Setting the volume per atom of LiTi2SbS6 (R3) by strain along [0001] under uniaxial stress

We need the strain along [0001] under uniaxial stress that brings the volume per atom of LiTi2SbS6 (R3) to 20.440 Å³, within 0.010 Å³. Runs are made with PBE in VASP. The run grid is fixed at -0.75, 0, +0.75 and +1.5 %. Points between these settings cannot be run.

First run, at 0 %: 20.308 Å³.

The last result was too low. The next step follows because stretching a crystal usually gives it more volume. It is +1.5 %, which gives 20.436 Å³. The target was 20.440 Å³. This result is within the tolerance, so the search stops.